**Locating a wanted mean nearest-neighbour distance among crystals that contain potassium**

Which of 12 crystals that contain potassium reaches a mean nearest-neighbour distance of 2.9664 Å, within 0.0400 Å? To answer this, the mean nearest-neighbour distance is calculated with optB88-vdW in CP2K 2026.2, one candidate after another.

Each candidate's mean atomic mass is available beforehand and is given in the following table.

```
candidate	structure	mean atomic mass (u)
KLaTi2O6	Fm-3m	37
KLiSn4Cl10	I422	55
K2NaAlF6	Fm-3m	24
KYI2F2	R3m	70
KNbO3	R3m	36
K2PdO2	Immm	43
KZnBi	P4/nmm	104
KLaTi2O6	Amm2	37
KSe	P-62m	59
KBa3	Fm-3m	113
K2PdS2	Immm	50
KLiSn4Br10	I422	82
```

The choice of candidates is guided by earlier results for crystals that contain potassium, in which the mean nearest-neighbour distance is mostly larger where the mean atomic mass is higher.

Starting with KZnBi, the calculation gives a mean nearest-neighbour distance of 3.1550 Å. The result lies above the target, so the next candidate should have a lower mean atomic mass. This is KLiSn4Br10, whose mean atomic mass is 82 u, and it yields 2.9454 Å. The target is met by KLiSn4Br10, whose value of 2.9454 Å was reached after two runs.